# Finding the pressure that gives Na3BiSe3 (P2_13) a target minimum direct gap

This search looks for the pressure that brings the minimum direct gap of Na3BiSe3 (P2_13) to 2.612 eV within 0.007 eV, using VASP 6.6.1 with HSE06. Before these calculations, the crystal structures had been relaxed with PBE. The settings available for a run are 0, 0.5, 1 and 2 GPa, and nothing in between.

Our first setting is 2 GPa, which gives 2.510 eV. With the first run at the end of the range already too low, every remaining candidate lies on one side. The workflow picks 0.5 GPa and obtains 2.625 eV. With the target bracketed by 0.5 GPa and 2 GPa, we pick 1 GPa from the range between them and obtain 2.592 eV. This search finishes without a setting inside the tolerance. The target of 2.612 eV sits between the results of the neighbouring settings 0.5 GPa and 1 GPa. The better of the two is 0.5 GPa, giving 2.625 eV, and a straight line between them meets the target at roughly 0.70 GPa.